Calculations with PBE in Quantum ESPRESSO 7.5 are used to find out at which strain along [001] under uniaxial stress the density of Ba2HfTiO6 (Amm2) equals 6.994 g/cm³, to within 0.010 g/cm³. No run can be made at settings other than -2.4, -1.2, 0, +1.2 and +2.4 %.

The first run, at -2.4 %, gives 7.040 g/cm³. Because stretching a crystal usually lowers its density, and the value so far is too high, the workflow moves to -1.2 %. This run gives 6.989 g/cm³. That is close enough to the target of 6.994 g/cm³, and the search stops after two runs.